Target: a lattice parameter c of 5.5205 Å (tolerance 0.0100 Å) for Zn2SeS (P-4m2), adjusted through the share of Zn replaced by Mg. Method: PET-OMat-S+D3(BJ), UPET. Within this data set, the setting takes the values 0, 25, 50, 75 and 100 % only.

The initial calculation at 25 % yields 5.5753 Å.

As the value is above the target and its dependence on the setting is not yet known, a further run was made at 0 %, yielding 5.5210 Å.

This is within the tolerance, and the search ends after two runs.